### Selection of a crystal of prescribed shear modulus from crystals that contain tin

Objective: one of 10 crystals that contain tin with a shear modulus of 62.7 GPa, to within 3.0 GPa. Method: MACE-MPA-0 in MACE, one candidate per run.

The mean nearest-neighbour distance of the candidates, known from previous calculations, is listed below.

```
candidate     structure  mean nearest-neighbour distance (Å)
Ba2ZrSnO6        P4/mmm                                 2.27
LiAgPtSn          F-43m                                 2.82
K3Ba2NaSn2O8         P1                                 2.30
NiCuAg4Sn2         Pmm2                                 2.80
Y4HfTi2SnO14       C2/m                                 2.07
BaTiSnPbO6         Imm2                                 2.07
GeSnPb3              Cm                                 2.83
TaSi5SnC5            Cm                                 1.93
Ni3Ag3Sn2            Pm                                 2.62
SiGe2SnO8          Cmmm                                 1.87
```

The selection is guided by earlier results for crystals that contain tin: in these, the shear modulus mostly falls as the mean nearest-neighbour distance rises.

For K3Ba2NaSn2O8, the first candidate, the calculated shear modulus is 27.3 GPa. The value falls short of the target. TaSi5SnC5, whose mean nearest-neighbour distance is smaller at 1.93 Å, is calculated next. It gives 62.6 GPa. This crystal is therefore identified as the one sought, and no further candidates are examined.